### Searching films with (010) faces that contain chlorine for a set surface energy

Among 10 films with (010) faces that contain chlorine, the aim was a surface energy of 0.40 J/m² to within 0.01 J/m². Each candidate was calculated in turn with PBEsol in GPAW.

Each candidate's mean nearest-neighbour distance, taken from earlier calculations, is given in the table.

```
candidate       crystal structure    film  mean nearest-neighbour distance (Å)
Na2CdCl4(010)                Pbam  17.7 Å                               2.6349
AgBi2S3Cl(010)             P2_1/m   7.9 Å                               2.5349
BaPCl(010)                     Cc   4.7 Å                               2.5303
BaCSNCl(010)               P2_1/m   6.9 Å                               1.9615
CaCl2(010)                   Pnnm  16.0 Å                               2.6890
Bi4PClO4(010)                C2/m   3.8 Å                               2.2362
BaCl2(010)                   Pnma   4.7 Å                               3.0158
Li4BrCl3(010)                C2/m   5.5 Å                               2.4821
RbK5Cl6(010)                 C2/m  20.0 Å                               3.0802
Rb2K3Cl5(010)                C2/m  10.7 Å                               3.2026
```

The choice was guided by earlier results for films with (010) faces that contain chlorine: a larger mean nearest-neighbour distance mostly went with a lower surface energy. We started with Rb2K3Cl5(010), which gave 0.20 J/m². Too low: the next choice was Li4BrCl3(010), whose mean nearest-neighbour distance was smaller at 2.4821 Å. The result was 0.39 J/m². With this result the crystal was identified, and the search was complete.